## Determining the share of S replaced by Se that yields a target band gap in KNaH2S2 (Pm)

The aim is to determine the share of S replaced by Se at which the band gap of KNaH2S2 (Pm) reaches 4.100 eV to within 0.040 eV. The question is addressed through calculations with PBE0+D3(BJ) in the unnamed code. The calculations were performed on crystal structures that had first been relaxed with r2SCAN. Runs were possible at 0, 25, 50, 75 and 100 % only, and the discussion below is confined to these settings.

At 0 %, the initial calculation yields a value of 4.821 eV. An extreme setting was chosen for the first run, and the result exceeds the target. Consequently the search is confined to one side of the range. The next run, at 25 %, returns 4.629 eV. A straight line through the last two results reaches the target at about 94 %. The nearest available setting is 100 %, which gives 4.084 eV. This lies within the tolerance, and the search therefore ends after three runs.